A target band gap among crystals of 5 elements

One at a time, 13 crystals of 5 elements are calculated with PBE in the unnamed code until one has a band gap of 0.47 eV, within 0.08 eV.

Each candidate has a known mean nearest-neighbour distance from earlier calculations. They are as follows.

```json
[
  {"candidate": "SrCaTi4Pb2O12 (I4/mmm)", "mean nearest-neighbour distance (Å)": 2.12},
  {"candidate": "Zr3HfNb2C3N3 (P31m)", "mean nearest-neighbour distance (Å)": 2.25},
  {"candidate": "ZnCd7TeSe3S4 (Pm)", "mean nearest-neighbour distance (Å)": 2.56},
  {"candidate": "Mg3Zn3Al3GaO12 (Cm)", "mean nearest-neighbour distance (Å)": 1.94},
  {"candidate": "YScAl3GaN6 (C2)", "mean nearest-neighbour distance (Å)": 2.07},
  {"candidate": "Ba2ZnCdSe2O2 (Pm)", "mean nearest-neighbour distance (Å)": 2.36},
  {"candidate": "Sr4Sn2BiSbP4 (I4mm)", "mean nearest-neighbour distance (Å)": 2.69},
  {"candidate": "BaSrZrPbO6 (Pmm2)", "mean nearest-neighbour distance (Å)": 2.23},
  {"candidate": "ZrHfSiGeO8 (Pmmm)", "mean nearest-neighbour distance (Å)": 1.94},
  {"candidate": "Mg2ZnCd3Se5S (P3m1)", "mean nearest-neighbour distance (Å)": 2.58},
  {"candidate": "Sc2TaNbAgAu (Cm)", "mean nearest-neighbour distance (Å)": 2.96},
  {"candidate": "YCd4SbSO3 (P4mm)", "mean nearest-neighbour distance (Å)": 2.32},
  {"candidate": "BaSrHfTiO6 (P4/nmm)", "mean nearest-neighbour distance (Å)": 2.17}
]
```

Earlier results suggest a rule for crystals of 5 elements. Those with a larger mean nearest-neighbour distance mostly show a smaller band gap, and the next candidate is picked accordingly.

1. The first candidate is YScAl3GaN6, with a band gap of 1.78 eV.
2. Above the target, so the search moves to a larger mean nearest-neighbour distance. ZnCd7TeSe3S4, with 2.56 Å, gives 0.48 eV.

Having found the crystal that meets the target, the search stops after two runs.